The goal is a density of 6.372 g/cm³, with a tolerance of 0.300 g/cm³. We go through 13 crystals that contain ruthenium one at a time and calculate the density with LDA in SIESTA 5.4.2.

We already know the mean atomic mass of each candidate. The values follow.

| candidate | mean atomic mass (u) |
|---|---|
| PdRu (P4/nmm) | 103.75 |
| Sr2NbRuO6 (P4/mcc) | 46.52 |
| BaSrRu2O6 (Amm2) | 52.31 |
| TaCoRhRu (Pmmm) | 110.97 |
| ZrRu (CsCl type) | 96.15 |
| NbRuN2 (P3m1) | 55.50 |
| Al4NiIr2Ru (Cmmm) | 81.52 |
| Ti2CuRu (P2_1/m) | 65.09 |
| Sr3Ru2Br2O5 (I4/mmm) | 58.73 |
| Ni2PdRuSi2Ge2 (Pm) | 65.79 |
| CoRu2Mo (P-6m2) | 89.26 |
| Co4NiCu2Ru (P2/m) | 65.32 |
| CuRu3 (P-6m2) | 91.69 |

Among crystals that contain ruthenium, a higher mean atomic mass mostly goes with a higher density, according to earlier results. The search uses this to choose among the candidates.

1. A calculation on TaCoRhRu opens the search and returns 14.005 g/cm³.
2. The result lies above the target. We move to a lower mean atomic mass and take Sr2NbRuO6 (46.52 u), which yields 6.368 g/cm³.

The search therefore ends with this crystal as the one sought.